Calculations with SevenNet-0 in SevenNet are used to find the share of N replaced by B that brings the lattice parameter c of TaNbN2 (Imm2) to 5.13 Å within 0.01 Å. Calculations are available only at the following settings: 0, 5, 12.5 and 25 %.

At 12.5 %, the initial run gives 5.21 Å.

The result lies above the target. To establish the direction, a second run is carried out at 25 %, which yields 5.31 Å.

The last step went in the wrong direction, so the next run is made at 5 %, on the other side. It gives 5.16 Å.

The linear estimate based on the last two runs is approximately 1.0 %. The closest setting that can be used is 0 %, and it yields 5.13 Å.

This satisfies the tolerance, and the search is concluded.

For reference, the complete set of runs is tabulated below in the sequence in which they were carried out.

| share replaced (%) | c (Å) |
|---|---|
| 12.5 | 5.21 |
| 25 | 5.31 |
| 5 | 5.16 |
| 0 | 5.13 |